Here the question is which of 11 films that contain phosphorus gives an ionisation energy of 5.19 eV. A deviation of 0.07 eV is allowed. The ionisation energy is calculated candidate by candidate, using r2SCAN in VASP 6.6.1. We start from known values. Earlier calculations give the mean nearest-neighbour distance of all candidates, listed here.

\begin{tabular}{lrrr}
\hline
candidate & crystal structure & film & mean nearest-neighbour distance (Å) \\
\hline
AlInSbP(11-20) & R3m & 8.5 Å & 2.4670 \\
In4CdP4Se(11-20) & R3m & 8.4 Å & 2.5243 \\
Al5SbAs3P(010) & Cm & 4.1 Å & 2.3742 \\
Mg3P2(111) & Pn-3m & 10.4 Å & 2.5300 \\
Ba2TlPCl2(11-20) & P-6m2 & 6.6 Å & 2.9916 \\
AlP(11-20) & wurtzite & 11.6 Å & 2.3317 \\
TaP(110) & I4\_1md & 8.3 Å & 2.4710 \\
In2AsP(11-20) & R3m & 10.6 Å & 2.5707 \\
In3SbP2(010) & Imm2 & 12.9 Å & 2.5916 \\
In5As4P(100) & I-4m2 & 8.6 Å & 2.5994 \\
Al2In3As3P2(010) & Cm & 6.2 Å & 2.4379 \\
\hline
\end{tabular}

For films that contain phosphorus, earlier results link two properties. When the mean nearest-neighbour distance is larger, the ionisation energy is mostly lower. The search follows this trend. The first calculation is for AlInSbP(11-20). It gives an ionisation energy of 5.31 eV. This lies above the target. A larger mean nearest-neighbour distance should help. In4CdP4Se(11-20) is taken next, with a mean nearest-neighbour distance of 2.5243 Å. The result is 5.52 eV. This step went the wrong way. In4CdP4Se(11-20) was chosen for its mean nearest-neighbour distance, but the result moved away. The mean nearest-neighbour distance alone does not decide. The search continues. To bring the value down, I go to a crystal with a larger mean nearest-neighbour distance: In3SbP2(010) (2.5916 Å). It gives 4.78 eV. Use a straight line through the two latest results. It suggests a mean nearest-neighbour distance of about 2.5543 Å. The nearest candidate left is In2AsP(11-20), at 2.5707 Å. It gives 5.24 eV. The search ends here. This crystal is the one sought.